**Finding a crystal with a required density of states near the Fermi level among crystals that contain carbon**

Our question is which of 10 crystals that contain carbon has a density of states near the Fermi level equal to 0.59 states/eV per atom, within a tolerance of 0.01 states/eV per atom. We answer it by calculating one candidate at a time, with LDA in SIESTA 5.4.2. The geometry of each crystal was fixed in advance by a relaxation with rVV10. To guide the search we use the mean atomic mass, which is known for each candidate and shown in the following table.

```
candidate,structure,mean atomic mass (u)
InHgB2C2,P-3m1,60.2
V3GeSnC3,P3m1,47.5
NaHgB2C2,P-3m1,44.9
LiHgB2C2,P-3m1,42.2
Si2GeC,Cm,35.2
B2TeC,R3m,40.3
Ti3GeSnC3,P3m1,46.4
TiSi2SnC2,P3m1,41.1
Nb3GeSnC3,P3m1,63.3
Si3GeSnC3,P3m1,39.0
```

Within crystals that contain carbon, earlier results show that the density of states near the Fermi level is mostly higher when the mean atomic mass is higher. This observation guides the choice that follows. A first calculation is made for TiSi2SnC2. The result is 0.49 states/eV per atom. The result falls short of the target. Following the rule of thumb, we move to a higher mean atomic mass and calculate V3GeSnC3, whose mean atomic mass is 47.5 u. The result is 0.70 states/eV per atom. If we draw a straight line through the last two results, we expect the target near a mean atomic mass of 44.1 u. The closest remaining crystal is NaHgB2C2 (44.9 u), which yields 0.26 states/eV per atom. A linear estimate from the last two results suggests a mean atomic mass of roughly 46.9 u. Among those left, Ti3GeSnC3 is the nearest, at 46.4 u. Its result is 0.59 states/eV per atom. With this result we have found the crystal we were looking for, and no further candidates need to be examined.